We have 12 crystals that contain zinc and want one with a formation energy of -0.4189 eV/atom, give or take 0.0700 eV/atom. Each candidate gets its own MACE-MPA-0+D3(BJ) calculation in MACE.

Each candidate's volume per atom comes from earlier calculations and appears in the table below.

| candidate | structure | volume per atom (Å³) |
|---|---|---|
| MgZnO2 | Pna2_1 | 11.95 |
| Zn2CdSnO4 | Imm2 | 15.12 |
| MgZnTe2 | R3m | 30.92 |
| ZnCdSe2 | P6_3mc | 25.72 |
| ZnAg2SiS4 | Pc | 20.55 |
| Zn5TeC2 | P-62m | 16.72 |
| Mg3ZnSi2O8 | P-3m1 | 10.58 |
| Zn3Al2GaTl3O12 | Cm | 12.21 |
| Zn3Cd5Te8 | Cm | 32.50 |
| MgZnCdO3 | Cm | 13.34 |
| Zn4CdTe4S | Imm2 | 27.74 |
| Zn4Se3S | Cc | 21.95 |

In earlier results for crystals that contain zinc, candidates whose volume per atom is larger mostly have a formation energy that is higher. This guides which one the search tries.

Zn3Al2GaTl3O12 goes first, with a formation energy of -1.7569 eV/atom. To raise the value, we try Zn4Se3S, with a volume per atom of 21.95 Å³, which is larger. It returns -0.7272 eV/atom. Drawing a straight line through the latest two points, we expect the target at a volume per atom of about 24.87 Å³. ZnCdSe2, with 25.72 Å³, is the nearest choice and returns -0.6112 eV/atom. A straight line through the last two results puts the target at a volume per atom of about 31.97 Å³. Of the remaining candidates, Zn3Cd5Te8 comes nearest with 32.50 Å³, and it gives -0.3573 eV/atom. That matches the target of -0.4189 eV/atom, and the search ends after four runs.